Target: a minimum direct gap of 3.407 eV ± 0.005 eV for Ge2N2O (Cmc2_1). The setting varied is strain along [010] under uniaxial stress, and each run is an LDA calculation in CP2K. The available settings are limited to -2, -1, 0, +1 and +2 %.

The search begins at 0 %, which yields 3.434 eV.

The value is above the target. With only one point the direction is unclear, so +1 % is tried next, giving 3.410 eV.

The value is accepted, being within the tolerance, and the search ends.